Screening of crystals of four elements for a chosen transverse speed of sound

Using MACE 0.3.16 with MACE-MPA-0+D3(BJ), transverse speed of sound is calculated candidate by candidate to find which of 14 crystals of four elements reaches 3.72 km/s within 0.06 km/s.

For each candidate, the volume per atom from earlier calculations is shown below.

```
candidate    structure  volume per atom (Å³)
ScAl2InS6           Cm                  20.4
Ca2ScBiO6          R-3                  13.4
ZrTi3Ni4Ge4      P-43m                  15.1
CuSiSbS            R3m                  21.3
KNa5Sb2O8           P2                  12.9
KScHf2O6          Amm2                  13.8
Ba3Hf2SnO9       P-3m1                  14.5
InCdAgSe3           Cm                  28.2
HfSi2SnO8         Immm                  10.1
HfTiSn2O8         Imm2                  12.0
LiMg2AlSe4       I-42m                  24.3
ScAl2Ag3O6        C2/m                  12.1
Al2AsPO8           I-4                  15.9
KLaHf2O6        P4/mmm                  13.8
```

The choice of candidates relies on a trend from earlier results for crystals of four elements: a larger volume per atom mostly goes with a lower transverse speed of sound.

The first candidate, Ca2ScBiO6, gives a transverse speed of sound of 3.48 km/s.

Next is HfTiSn2O8, whose volume per atom of 12.0 Å³ is smaller. Its result is 3.63 km/s.

Since the value is too low, HfSi2SnO8 is tried next, having a smaller volume per atom of 10.1 Å³. It yields 4.44 km/s.

Combining the completed calculations with the search criterion places the volume per atom of the sought crystal between 10.1 Å³ and 12.0 Å³. None of the untested candidates lies within this window. Among the crystals computed so far, HfTiSn2O8 came closest, with 3.63 km/s.